Our aim was to find a candidate among 11 crystals that contain cobalt with a Debye temperature within 5.00 K of 362.85 K. The calculations were done one crystal at a time in LAMMPS with EAM.

From earlier calculations we already know the volume per atom for every candidate. These values are shown here:

\begin{tabular}{lr}
\hline
candidate & volume per atom (Å³) \\
\hline
FeCo2Pt (P2/m) & 11.857 \\
FeCoNi2 (R-3m) & 11.116 \\
Co2CuAg (P4mm) & 13.095 \\
Fe6Co5Ni (Pmmm) & 11.397 \\
Co3Ni3Cu2 (Pmm2) & 11.201 \\
Co2PdPt (Cmmm) & 12.950 \\
Ti2Co3Ag (R-3m) & 14.457 \\
Fe2Co5Ni (P4/mmm) & 11.215 \\
CoCu3 (P-6m2) & 11.753 \\
Co3Pd3PtW (P-4m2) & 13.698 \\
CoCu5 (C2/m) & 11.711 \\
\hline
\end{tabular}

Our choice was guided by earlier results for crystals that contain cobalt, where those with a larger volume per atom mostly have a lower Debye temperature.

First we calculated FeCo2Pt: 285.92 K. The value is below the target, so we picked FeCoNi2, which has a smaller volume per atom (11.116 Å³). Its result is 401.80 K. Drawing a straight line through the two latest results, we expect the target near a volume per atom of 11.365 Å³. The closest remaining candidate is Fe6Co5Ni at 11.397 Å³, which gives 409.88 K. Against our rule of thumb, Fe6Co5Ni ends up further from the target. This shows that the volume per atom is not the only thing that counts, so we continued the search. With the result above the target, CoCu3 follows, having a volume per atom of 11.753 Å³, which is larger. Its result is 356.86 K. A linear estimate based on the last two results gives a volume per atom of about 11.713 Å³. Of the remaining crystals, CoCu5 is closest at 11.711 Å³, and its result is 357.89 K. Since this is within the tolerance of the target, we can stop here.